Objective: identify which of 9 crystals that contain indium has a band gap of 1.86 eV, within 0.10 eV. The band gap is calculated with r2SCAN0 in the unnamed code, one candidate at a time. Before these calculations, all structures had been relaxed with PBE.

The candidates and their known mean atomic mass values are as follows.

\begin{tabular}{lrr}
\hline
candidate & structure & mean atomic mass (u) \\
\hline
Sc7InN8 & C2/m & 33.85 \\
In4SbAsP2 & R3m & 89.74 \\
InTlP2 & R3m & 95.29 \\
GaInSb2 & P-4m2 & 107.02 \\
GaInAg2Se4 & I-4 & 89.52 \\
ScGa3In2N6 & Cm & 47.32 \\
ScAl2GaIn2N6 & Cm & 40.19 \\
In4SiGe3O14 & R-3m & 42.24 \\
InBSbP & R3m & 69.59 \\
\hline
\end{tabular}

The choice of candidate follows a trend seen in earlier results for crystals that contain indium. There, a higher mean atomic mass mostly comes with a smaller band gap.

In4SiGe3O14 is calculated first. Its band gap is 3.88 eV. The result is above the target, so the next candidate has a higher mean atomic mass: In4SbAsP2, at 89.74 u. It gives 0.45 eV. By a linear estimate from the last two results, the target lies at a mean atomic mass near 70.21 u. InBSbP, at 69.59 u, is the closest remaining candidate and gives 1.76 eV. This crystal satisfies the requirement, so no further candidates are checked. Total: three runs.